This search fixes the pressure for which Sc2GaN3 (Immm) reaches a volume per atom of 9.87 Å³, give or take 0.04 Å³. Calculations: PET-OMat-S+D3(BJ), UPET. We can run the calculations only at 0, 5, 10 and 20 GPa.

At 0 GPa the calculation returns 10.75 Å³. The current value is too high. Because pressure lowers the volume per atom, the search continues with 5 GPa and gets 10.50 Å³.

Drawing a straight line through the last two points puts the target near 17.6 GPa. At 20 GPa, the nearest option, we obtain 9.89 Å³. This meets the target of 9.87 Å³, so no further runs are needed.